HSE06 calculations in VASP locate the biaxial strain in the (11-20) plane that gives LaCuO2 (R-3m) a minimum direct gap of 4.04 eV, within 0.01 eV. The available runs cover -3, -1.5, 0, +1.5 and +3 % and no settings in between.

The search begins at -3 %, which gives 3.86 eV. The first run takes the outermost setting and undershoots the target. With settings available on one side only, 0 % comes next and produces 4.01 eV. The direction is right and the step too small. A run further on, at +3 %, yields 4.07 eV. A linear estimate from the last two results points to roughly +1.5 %, so the next run goes to +1.5 %, the closest available setting, and returns 4.04 eV. This is close enough to 4.04 eV to meet the tolerance, so no further runs follow.